We sought the strain along [100] under uniaxial stress at which the effective electron mass of Na2ScPCO7 (P2_1/m) reaches 4.20 mₑ, within 0.02 mₑ. The effective electron mass was calculated with PBE in SIESTA 5.4.2. Before these calculations, the structures were relaxed with r2SCAN. Only -2.25, -1.5, -0.75 and 0 % are available as settings for the runs.

Starting at −0.75 %, we obtain 4.36 mₑ. Too high. The next run, at −2.25 %, shows which way to go: it gives 4.59 mₑ. A straight line through the last two runs points to about +0.29 %. The run at 0 %, the nearest setting, gives 4.21 mₑ. The target is reached at 0 %, with 4.21 mₑ. In total we made three runs.